Calculations with PBEsol in Quantum ESPRESSO were run one candidate at a time to find which of 15 crystals of space group P4/mmm had a basal-plane Drude plasma energy of 5.0 eV, within 0.2 eV. For each candidate, the Fermi velocity was available from previous calculations. These values are listed here.

| candidate | mean Fermi velocity (×10⁵ m/s) |
|---|---|
| HfRu2Ge | 2.67 |
| PdPt3 | 3.28 |
| NbRh | 6.15 |
| TaAl3 | 6.09 |
| TiNb2Al | 2.68 |
| HfTaCN | 9.09 |
| NbGaCo2 | 3.95 |
| NbZn | 6.10 |
| TiCuRu2 | 2.85 |
| NbMo3 | 7.32 |
| AlNi | 7.08 |
| TiMo3 | 5.70 |
| Zr2CN | 8.03 |
| TiAl2Ag | 4.59 |
| TiGa | 4.25 |

The choice of the next candidate followed earlier results for crystals of space group P4/mmm, in which a higher Fermi velocity was mostly accompanied by a higher basal-plane Drude plasma energy.

We started with TiMo3, which gave 7.6 eV. Because the last result was too high, TiNb2Al, with a lower Fermi velocity of 2.68 ×10⁵ m/s, was calculated next and gave 4.4 eV. The last two results, joined by a straight line, suggested a Fermi velocity of about 3.25 ×10⁵ m/s. The next run was therefore for PdPt3, at 3.28 ×10⁵ m/s, and gave 8.0 eV. A linear estimate from the last two results placed the target near a Fermi velocity of 2.78 ×10⁵ m/s. The closest remaining candidate was TiCuRu2 (2.85 ×10⁵ m/s), which gave 5.1 eV. This crystal met the requirement, and no further candidates were checked.